Calculations with LDA, carried out in SIESTA, are used to find the share of S replaced by Se at which HfS2 (CdI2 type) has a lattice parameter c of 5.632 Å, to within 0.020 Å. At settings other than 0, 25, 50, 75 and 100 %, no runs could be done.

Starting at 75 %, one obtains 5.906 Å.

The result exceeds the target, and one run alone does not show which way the setting should change. A second run at 100 % gives 5.964 Å.

The last step went in the wrong direction. The next run is therefore at 25 %, on the other side, and gives 5.752 Å.

The change was in the right direction but insufficient, so the setting is moved further to 0 %. This gives 5.638 Å.

The deviation from the target is now within the tolerance, and the search is concluded.